**Search over share of V replaced by Ta for a wanted density of TiV3O8 (P2/m)**

This search looked for the share of V replaced by Ta that brought the density of TiV3O8 (P2/m) to 8.47 g/cm³, with a tolerance of 0.20 g/cm³, using PBE in SIESTA. Calculations could be carried out only at 0, 33.3, 66.7 and 100 %.

The search began at 33.3 %, which gave 5.85 g/cm³.

The value was below the target. Since one run gave no direction, a second run followed at 0 %, giving 4.46 g/cm³.

A straight line through the last two runs reached the target at about 96 %. The nearest setting available was 100 %, which gave 8.48 g/cm³.

This value was accepted as within the tolerance, which ended the search.